**The volume per atom of Mo3Sb7 (Im-3m) as a function of strain along [001] under uniaxial stress**

This section reports on a search for the strain along [001] under uniaxial stress at which Mo3Sb7 (Im-3m) attains a volume per atom of 22.46 Å³, with a tolerance of 0.02 Å³. All runs use PET-OMat-S in UPET. It should be noted that results can be obtained only at -2, -1, 0, +1 and +2 %.

The initial run was made at +1 % and produced 22.64 Å³. The value obtained so far is too high. Since stretching a crystal usually gives it more volume, the next run was made at -1 %, which gives 22.46 Å³. The tolerance is met, and the search is accordingly closed.